Which of these 13 crystals of three elements has a maximum zone-centre phonon frequency without LO shift of 323.71 cm⁻¹? We accept anything within 20.00 cm⁻¹ and check candidates one by one with PBEsol calculations in CP2K.

From earlier calculations, we already know the bulk modulus of each candidate:

| candidate | structure | bulk modulus (GPa) |
|---|---|---|
| TiWC2 | Pmm2 | 294.6 |
| SrAlSn | P-6m2 | 39.5 |
| HfTiSe4 | Pc | 63.7 |
| KLi2Sb | Heusler | 25.4 |
| InPO4 | I4_1/amd | 143.5 |
| SrPtSi3 | I4mm | 108.3 |
| BaCdF4 | R-3m | 77.4 |
| CdPb2S3 | P-3m1 | 64.8 |
| TaVC2 | P4/mmm | 331.6 |
| CdPbTe2 | R-3m | 49.3 |
| AlAgTe2 | P3m1 | 55.7 |
| Ca3InO | Pm-3m | 51.7 |
| Sr3ZnO | Pm-3m | 36.4 |

To choose the next candidate, we lean on earlier results for crystals of three elements, which show that those with a higher bulk modulus mostly have a higher maximum zone-centre phonon frequency without LO shift.

Starting with KLi2Sb, the maximum zone-centre phonon frequency without LO shift is 260.01 cm⁻¹. This is below the target. The next crystal is Ca3InO, whose bulk modulus of 51.7 GPa is higher. It gives 297.45 cm⁻¹. A straight line through the last two results puts the target at a bulk modulus of about 70.1 GPa. Of the crystals left, CdPb2S3 comes closest with 64.8 GPa, and it gives 240.82 cm⁻¹. That went the wrong way: CdPb2S3 took us away from the target. The bulk modulus is only a rough guide. With the value below the target, SrPtSi3 is tried next for its higher bulk modulus of 108.3 GPa. The result is 374.40 cm⁻¹. From the last two results, a straight line says we need a bulk modulus of roughly 91.8 GPa. Among the remaining crystals, BaCdF4 is nearest with 77.4 GPa. Its result is 332.63 cm⁻¹. This result is close enough to 323.71 cm⁻¹, which makes it the crystal we were after.